The question is at which biaxial strain in the (001) plane the volume per atom of SnPbO3 (I4/mcm) reaches 13.8 Å³, within 0.1 Å³. We answer it with r2SCAN calculations in VASP 6.6.1. Any run has to use one of -1.5, -0.75, 0, +0.75 and +1.5 %. Settings in between are not available.

Run one, at 0 %: 13.5 Å³. The value so far is too low. Since stretching a crystal usually gives it more volume, the next setting to try is +0.75 %, and it gives 13.6 Å³. The linear estimate from the last two runs is about +2.25 %. The nearest setting we can use is +1.5 %: 13.8 Å³. The result matches 13.8 Å³ within the tolerance, which ends the search after three runs.